**Finding the pressure that gives MgS (rock salt) the band gap we want**

Suppose we want the band gap of MgS (rock salt) to be 2.82 eV, give or take 0.01 eV. What pressure is needed? Calculations with PBE, using the unnamed code, will tell us. Runs are possible at -2, -1, 0, 0.9, 2.1, 4.5, 9, 15, 22.5 and 30 GPa, and at no other settings in between or beyond these.

The first run, at 0 GPa, gives 2.76 eV.

We are below the target, and we cannot tell from one result which way to go. A run at -1 GPa gives 2.73 eV.

Fitting a straight line to the last two runs puts the target at about 2.00 GPa. Running at the nearest available setting, 2.1 GPa, we obtain 2.81 eV.

The result is close enough to the target value of 2.82 eV, so no further runs are needed.